# AlOs (CsCl type): share of Os replaced by Co needed for a given lattice parameter a

Target: lattice parameter a of 2.86 Å for AlOs (CsCl type), within 0.01 Å. Setting to vary: share of Os replaced by Co. Calculations with LDA in GPAW 26.7.0. The available settings are 0, 25, 50, 75 and 100 %. Nothing in between can be run.

Initial setting 0 %. Got 2.97 Å. The value from the first run was too high. That run was already at an end of the available settings. So the search moves to the one side left. Next is 50 %, with 2.90 Å. By a straight line through the last two points, the target lies at about 79 %. The run at 75 %, the closest setting available, gives 2.86 Å. This is within the tolerance of the target. The search ends.